# Finding the biaxial strain in the (11-20) plane at which Y2SO2 (P-3m1) reaches the wanted band gap

You want to know what biaxial strain in the (11-20) plane brings the band gap of Y2SO2 (P-3m1) to 2.90 eV, give or take 0.01 eV. I find out with PBE in VASP 6.6.1. I can run the calculations at -1, 0, +1 and +2 % and at no other settings.

At 0 %, the first run comes out at 3.00 eV. Too high so far, and one point does not show which way to move. A second run at +1 % gives 2.90 eV. It falls within the tolerance, which ends the search after two runs.